The density of crystals that contain bismuth and the search for a target value

The question was which of 12 crystals that contain bismuth would reach a density of 7.522 g/cm³, to within 0.300 g/cm³. To answer it, the density was calculated for one candidate after another with PBEsol, using VASP. The known mean atomic mass of the candidates is listed in the next table.

\begin{tabular}{lr}
\hline
candidate & mean atomic mass (u) \\
\hline
AuMo2BiO6 (Pmm2) & 69.38 \\
BiSbTe2S (R3m) & 123.60 \\
YInPt2Bi (P4/nmm) & 160.57 \\
InBi (NiAs type) & 161.90 \\
Cu2AuBi3 (P-3m1) & 158.50 \\
Cs2BiSbTe4 (C2/m) & 138.37 \\
Fe2BiPO6 (R3m) & 44.76 \\
Mg6BiSb3 (Cm) & 72.01 \\
BiTeSe (C2/m) & 138.52 \\
AlGa5BiAs5 (P3m1) & 79.93 \\
Ba6BiAsN2 (Fm-3m) & 113.59 \\
LiBiCl6 (R-3) & 53.58 \\
\hline
\end{tabular}

Since earlier results for crystals that contain bismuth mostly paired a higher mean atomic mass with a higher density, this was used to decide which candidate to try.

For the first candidate, InBi, the density was 8.973 g/cm³.

To bring the value down, a candidate with a lower mean atomic mass was needed. The choice was Cs2BiSbTe4, at 138.37 u, and its result was 5.897 g/cm³.

A linear estimate from the last two results placed the target at a mean atomic mass of about 150.80 u. The nearest candidate left was Cu2AuBi3 (158.50 u), which gave 11.871 g/cm³.

A linear estimate based on the last two results gave a mean atomic mass of about 143.85 u. The closest remaining candidate, BiTeSe at 138.52 u, gave 7.344 g/cm³.

This was the crystal that was being looked for, so the search ended.